We seek the strain along [1-100] under uniaxial stress that brings the volume per atom of CdTe (wurtzite) to 33.682 Å³. The tolerance is 0.010 Å³. Calculations use LDA in CP2K 2026.2. Calculations are available only at -1, -0.5, 0, +0.5 and +1 %.

The first run, at +0.5 %, gives 33.624 Å³. So far the value is too low. The next setting is +1 %, chosen because stretching a crystal usually gives it more volume. It gives 33.677 Å³. The result lies within the tolerance. The search ends after two runs.